Worked exercise: using r2SCAN in VASP 6.6.1, determine the pressure for which the band gap of MgF2 (rutile) equals 8.536 eV to within 0.030 eV. The settings at which a run can be made are 0, 2.5, 5, 7.5 and 10 GPa, and none besides.

We begin at 0 GPa and obtain 8.106 eV.
With the first run made at a limit of the range and its value too low, settings on only one side are left for consideration. 2.5 GPa is selected next. The result is 8.260 eV.
A linear estimate from the last two runs puts the target at roughly 7.0 GPa. The nearest setting we can use is 7.5 GPa, and there the result is 8.541 eV.
This lies within the tolerance, so we are finished after three runs.